Finding the strain along [001] under uniaxial stress that gives BaTiO3 (P4mm) the wanted volume per atom

I looked for the strain along [001] under uniaxial stress that brings the volume per atom of BaTiO3 (P4mm) to 13.391 Å³, within 0.008 Å³, using MACE-MPA-0 in MACE. Only -1, -0.5, 0, +0.5 and +1 % are available as settings for the runs, so intermediate values can't be checked directly.

First run: -1 %, giving 13.353 Å³. The value so far is too low. Since stretching a crystal usually gives it more volume, the next setting to try is -0.5 %, which gave 13.392 Å³. That sits within the tolerance of the target, so no further runs are needed. Total: two runs. Between the calculated settings, interpolation puts exactly 13.391 Å³ at around -0.513 %.